For Y3CF5 (P-62m), the lattice parameter a should reach 6.4598 Å, within 0.0100 Å. The pressure needed is found with r2SCAN in GPAW. Calculations are available only at 0, 2, 4 and 6 GPa.

At 0 GPa, the first run gives 6.5379 Å. The value so far is too high. Since pressure usually shortens the lattice parameters, the next setting is 2 GPa, which gives 6.4824 Å.

Since the last step fell short, the search moves on to 4 GPa, which gives 6.4329 Å. The target of 6.4598 Å falls between the results for the adjacent settings 2 GPa and 4 GPa, and neither is within the tolerance. Interpolation gives about 2.9 GPa. Of the settings available, 2 GPa is closest, with 6.4824 Å.

The complete set of runs, in chronological order, is given in the table.

| pressure (GPa) | a (Å) |
|---|---|
| 0 | 6.5379 |
| 2 | 6.4824 |
| 4 | 6.4329 |